### A target elastic constant C11 among crystals that contain aluminium

I have 11 crystals that contain aluminium to choose from and want one with an elastic constant C11 of 302 GPa, within 8 GPa. The elastic constant C11 is calculated with EAM in LAMMPS, candidate by candidate. From earlier calculations I already know the volume per atom of each candidate:

```json
[
  {"candidate": "AlPt4", "structure": "I4/m", "volume per atom (Å³)": 15.01},
  {"candidate": "AlNiCuPt", "structure": "F-43m", "volume per atom (Å³)": 12.68},
  {"candidate": "Al6CoPt3", "structure": "P3m1", "volume per atom (Å³)": 15.95},
  {"candidate": "Al2Cu4Pt", "structure": "R3m", "volume per atom (Å³)": 13.44},
  {"candidate": "Al3CuAg", "structure": "R3m", "volume per atom (Å³)": 15.85},
  {"candidate": "Ti2Al3", "structure": "R-3m", "volume per atom (Å³)": 17.32},
  {"candidate": "Ti2TaAl11Ni2", "structure": "P4mm", "volume per atom (Å³)": 16.03},
  {"candidate": "TaAlWMo", "structure": "F-43m", "volume per atom (Å³)": 16.93},
  {"candidate": "ZrAl3", "structure": "I4/mmm", "volume per atom (Å³)": 18.48},
  {"candidate": "Al2CoAg", "structure": "R3m", "volume per atom (Å³)": 15.33},
  {"candidate": "Ta2Al5Ag", "structure": "P4/mmm", "volume per atom (Å³)": 16.87}
]
```

Earlier results for crystals that contain aluminium show that those with a larger volume per atom mostly have a lower elastic constant C11. I use this to guide my choice.

The first candidate is AlPt4. Its elastic constant C11 comes out as 323 GPa. Too high, so the next candidate should have a larger volume per atom. I pick Al3CuAg, with 15.85 Å³, which gives 156 GPa. A straight line through the last two results puts the target at a volume per atom of about 15.12 Å³. Of the crystals left, Al2CoAg comes nearest, with 15.33 Å³, and it gives 185 GPa. If the results so far and the search rule are right, the wanted crystal has a volume per atom between 15.01 Å³ and 15.33 Å³. I find no untried candidate in that range, so I end the search here. The closest I got was AlPt4, at 323 GPa, against a target of 302 GPa.